This section searches 10 crystals of space group P4/mmm that contain copper for a Debye temperature of 398.62 K, with a tolerance of 7.00 K. We compute the Debye temperature of one candidate after another with PBEsol in VASP 6.6.1.

The table below lists the volume per atom for every candidate, taken from earlier calculations.

<table>
<tr><th>candidate</th><th>volume per atom (Å³)</th></tr>
<tr><td>Al4CuPt</td><td>16.674</td></tr>
<tr><td>CuIr</td><td>12.907</td></tr>
<tr><td>GaCuS2</td><td>15.294</td></tr>
<tr><td>TaCu2Ir</td><td>13.754</td></tr>
<tr><td>Y2CuIr</td><td>19.635</td></tr>
<tr><td>Nb3AlCu2</td><td>15.101</td></tr>
<tr><td>CuRh</td><td>12.613</td></tr>
<tr><td>AlNi2Cu</td><td>11.160</td></tr>
<tr><td>AlCuRh2</td><td>12.812</td></tr>
<tr><td>Cs2CuSbF6</td><td>19.236</td></tr>
</table>

The choice of the next candidate follows a trend seen in earlier results for crystals of space group P4/mmm that contain copper: a larger volume per atom mostly comes with a lower Debye temperature. For Al4CuPt, our first candidate, the calculation yields 355.74 K. We are below the target and move to GaCuS2, whose volume per atom of 15.294 Å³ is smaller. This gives 404.83 K. The result meets the target of 398.62 K, so this crystal is the one sought.